Target mean nearest-neighbour distance for SiSn3O8 (Immm): a scan over biaxial strain in the (001) plane

The target is a mean nearest-neighbour distance of 1.9303 Å for SiSn3O8 (Immm), with a tolerance of 0.0006 Å. The setting varied is the biaxial strain in the (001) plane. Each run uses MACE-MPA-0 in MACE 0.3.16. Calculations could be carried out at 0, +0.75, +1.5 and +2.25 % and at no other settings.

We begin at +1.5 %. The result is 1.9264 Å.

The result so far is too low. It is known that stretching a crystal usually moves its atoms apart. The next run therefore uses +2.25 %. It gives 1.9306 Å. This is close enough to the target value of 1.9303 Å. The search therefore ends.